The search covers 9 molybdenum-doped crystals, looking for a substitution energy of -0.381 eV within 0.060 eV. I calculated the substitution energy for one candidate at a time, with PET-OMat-S+D3(BJ) in UPET. The table below lists the distance to the site's neighbours for each candidate, as known from earlier calculations.

```
candidate  crystal structure                                                                defect  mean distance to neighbours (Å)
WSeS                   P-6m2                                            Mo-doped, cell of 36 atoms                            2.521
WTeSe                 P6_3mc  Mo-doped, −1.5% biaxial strain in the (0001) plane, cell of 24 atoms                            2.621
ZnS              zinc blende                                            Mo-doped, cell of 32 atoms                            2.377
TaNbAsP                   Pc                                            Mo-doped, cell of 32 atoms                            2.532
W2TeSeS2                P3m1                                            Mo-doped, cell of 24 atoms                            2.559
W4Te3S5                 P3m1                                            Mo-doped, cell of 36 atoms                            2.432
TaP                   I4_1md                                            Mo-doped, cell of 36 atoms                            2.490
WS2                      R3m                                            Mo-doped, cell of 48 atoms                            2.403
W4TeS7                  P3m1                                            Mo-doped, cell of 36 atoms                            2.412
```

A helpful pattern from earlier work on molybdenum-doped crystals is that those with a larger distance to the site's neighbours mostly have a lower substitution energy. We can use that to decide which candidate to try.

Starting with Mo-doped TaNbAsP, the calculated substitution energy is 0.956 eV. The value is too high. Going to a larger distance to the site's neighbours leads to Mo-doped WTeSe at 2.621 Å, which gives -0.512 eV. Since the value falls short, the next candidate is Mo-doped W2TeSeS2, whose distance to the site's neighbours of 2.559 Å is smaller. The result is -0.420 eV. That is close enough to -0.381 eV, so the search stops with this crystal.